Hunting through crystals of space group Pmm2 for a target density

Using PBEsol in SIESTA 5.4.2, I searched 8 crystals of space group Pmm2 for a density of 8.738 g/cm³, within 0.090 g/cm³, one calculation at a time.

The mean atomic mass is already known for all candidates, as listed here:

| candidate | mean atomic mass (u) |
|---|---|
| Ti3TaSi3Ge | 60.2 |
| CoCu2Ag | 73.5 |
| CuPd3Sn2Bi2 | 129.8 |
| Cu3Pt3SnSb | 127.0 |
| Ag12Sn3Sb | 110.8 |
| ZrHf2TiO8 | 52.0 |
| TaNbSi2 | 82.5 |
| HfMoSi2 | 82.7 |

In earlier results for crystals of space group Pmm2, a higher mean atomic mass is mostly paired with a higher density. I used that pattern to decide which candidate to try. The search opens with Ti3TaSi3Ge, whose density turns out to be 6.679 g/cm³. That is too low, so next comes a crystal with a higher mean atomic mass: TaNbSi2, with 82.5 u. It gives 8.746 g/cm³. This is the crystal I was looking for, and the search ends after two runs.